Finding the pressure that gives TiTa2NbRu4 (Cmmm) a target lattice parameter b

At which pressure does the lattice parameter b of TiTa2NbRu4 (Cmmm) reach 8.543 Å, within 0.008 Å? We answer this with PBE calculations in VASP. Keep in mind that runs are possible only at 0, 4, 8 and 16 GPa.

The starting run at 0 GPa comes out at 8.701 Å. At this point the value is too high. Recall that pressure usually shortens the lattice parameters. Following this, we move to 4 GPa, which gives 8.656 Å.

A linear estimate from the last two runs puts the target near 14.0 GPa. We run at 16 GPa, the closest available setting, and get 8.539 Å. With this, we are within the tolerance of the target, and no further runs are needed.